The density of crystals of the ReO3 type and the search for a set value

Goal: a density of 2.7 g/cm³, within 0.3 g/cm³. Candidates: 11 crystals of the ReO3 type. Method: LDA in VASP 6.6.1, one candidate per run.

For every candidate, we already know the mean atomic mass:

```
candidate  mean atomic mass (u)
NaCa3                      35.8
Cu3Sb                      78.1
ZrH3                       23.6
In3As                     104.8
Au3Pd                     174.3
AgPt3                     173.3
La3Ag                     131.2
TaO3                       57.2
ZrO3                       34.8
Ti3Sn                      65.6
SrCd3                     106.2
```

For crystals of the ReO3 type, a higher mean atomic mass mostly means a higher density. We use this to choose the next candidate.

First candidate: La3Ag. Result: 4.5 g/cm³. Since the result is too high, we choose a crystal with a lower mean atomic mass. This is In3As, at 104.8 u. Its result is 4.1 g/cm³. The result is above the target. Next: a crystal with a lower mean atomic mass, namely Cu3Sb (78.1 u). Result: 4.7 g/cm³. The result for Cu3Sb moved away from the target. This goes against the rule of thumb. So mean atomic mass is not all that counts. The search goes on. Since the result is too high, we choose a crystal with a lower mean atomic mass. This is ZrO3, at 34.8 u. Its result is 3.4 g/cm³. Too high. We move to a lower mean atomic mass and pick ZrH3, whose mean atomic mass is 23.6 u. This gives 2.8 g/cm³. So this is the crystal we were looking for.